## Al2AsP (R3m): volume per atom as controlled by biaxial strain in the (11-20) plane

Target: a volume per atom of 22.708 Å³ ± 0.020 Å³ for Al2AsP (R3m). The setting varied is biaxial strain in the (11-20) plane, and each run is a PBE calculation in CP2K 2026.2. The available settings are limited to 0, +0.5, +1 and +1.5 %.

The first run, at +0.5 %, gives 22.369 Å³. The value so far is too low. Since stretching a crystal usually gives it more volume, the next run used +1.5 %, which gave 22.698 Å³. This meets the target within the tolerance, and the search finished after two runs.